Search for the pressure that gives MgGa2O4 (spinel) the wanted density

The aim is to find the pressure at which MgGa2O4 (spinel) has a density of 5.21 g/cm³ (within 0.01 g/cm³), using PBEsol calculations carried out with VASP. Runs are restricted to 0, 1.5, 3 and 6 GPa.

The search begins at 3 GPa, where the result is 5.25 g/cm³. It is known that pressure raises the density. With the current value too high, 1.5 GPa is chosen next and yields 5.21 g/cm³. This lies within the tolerance, so the search ends here.